## Finding the biaxial strain in the (100) plane that gives Mg2Zn2SeS3 (Amm2) a chosen density

Which biaxial strain in the (100) plane gives Mg2Zn2SeS3 (Amm2) a density of 3.130 g/cm³, within 0.008 g/cm³? To find out, we calculate the density with optB88-vdW in SIESTA 5.4.2 at several settings. The choice is restricted to -2, -1, 0, +1 and +2 %, since these are the only settings at which a run can be made.

Our first calculation is made at 0 %. It gives 3.214 g/cm³.
So far the value is too high. Physics gives a clear hint here: stretching a crystal usually lowers its density. Following that hint, we move to +1 % and obtain 3.175 g/cm³.
The last two points, joined by a straight line, reach the target at about +2.2 %. At +2 %, the nearest setting, the result is 3.133 g/cm³.
The run at +2 %, with 3.133 g/cm³, meets the target, and we stop after three runs.